### Screening films that contain tungsten for a specified surface energy

Of 10 films that contain tungsten, which reaches a surface energy of 1.0 J/m², within 0.1 J/m²? Calculations with r2SCAN in the unnamed plane-wave code answer this, one candidate at a time. Earlier calculations provide the mean nearest-neighbour distance listed below for each candidate.

```
candidate      crystal structure    film  mean nearest-neighbour distance (Å)
Ti5Ru4W(101)              P4/mmm   9.0 Å                               2.5484
WO3(100)                  P4/ncc   5.2 Å                               1.7541
W4Mo3(110)                I4/mmm   8.9 Å                               2.6666
Zr2WSi2(100)              P4/mbm  13.3 Å                               2.5731
TaWSi4(010)                 Cmmm  11.9 Å                               2.5560
Nb2W(001)                 I4/mmm  19.4 Å                               2.7662
W2SiGe(11-20)              P-6m2   4.7 Å                               2.4685
Nb2VWO8(010)                Cmm2   6.8 Å                               1.9285
WGe(001)                   P2_13  12.5 Å                               2.5116
WMo(010)                    Pmm2  20.0 Å                               2.7029
```

Within films that contain tungsten, earlier results show mean nearest-neighbour distance and surface energy mostly rising together, a larger mean nearest-neighbour distance with a higher surface energy. This guides the search.

1. For Zr2WSi2(100), the first candidate, the surface energy is 2.6 J/m².
2. This is too high, so the next candidate has a smaller mean nearest-neighbour distance: Nb2VWO8(010), with 1.9285 Å. It gives 1.0 J/m².

The result is within the tolerance. This crystal is the one sought, found after two runs.